Screening films with (001) faces for a target minimum direct gap

This search covers 12 films with (001) faces. The target minimum direct gap is 1.52 eV, with a tolerance of 0.10 eV. One candidate at a time is calculated with r2SCAN+D3(BJ), using the unnamed code.

The table below gives the mean nearest-neighbour distance for each candidate. These values come from earlier calculations.

\begin{tabular}{lrrr}
\hline
candidate & crystal structure & film & mean nearest-neighbour distance (Å) \\
\hline
LaSbO4(001) & Pbcn & 7.7 Å & 2.002 \\
Ca2PN3(001) & Cmce & 5.6 Å & 1.854 \\
Ag2CO3(001) & P2\_1/m & 14.8 Å & 1.578 \\
BaTiS4(001) & C2/c & 8.3 Å & 2.315 \\
ScN(001) & rock salt & 6.8 Å & 2.195 \\
SiO2(001) & rutile & 9.4 Å & 1.709 \\
Ag2SeO4(001) & Fddd & 6.3 Å & 1.860 \\
SnO2(001) & rutile & 9.7 Å & 1.997 \\
Sr5TeSe4(001) & I4/m & 12.6 Å & 3.104 \\
CO2(001) & P4\_12\_12 & 12.7 Å & 1.338 \\
Na2Be2O3(001) & P2\_1/c & 7.4 Å & 1.768 \\
Li9Bi2Sb(001) & Immm & 7.0 Å & 2.719 \\
\hline
\end{tabular}

Among films with (001) faces, a larger mean nearest-neighbour distance mostly goes with a smaller minimum direct gap. Earlier results show this. We use it to choose the next candidate.

1. The first crystal tried is SnO2(001). The result is 1.25 eV.
2. The value is too low. We therefore choose a crystal with a smaller mean nearest-neighbour distance. That crystal is Ag2SeO4(001), with 1.860 Å. It gives 1.59 eV.

This value is close enough to 1.52 eV. The search is complete after two runs.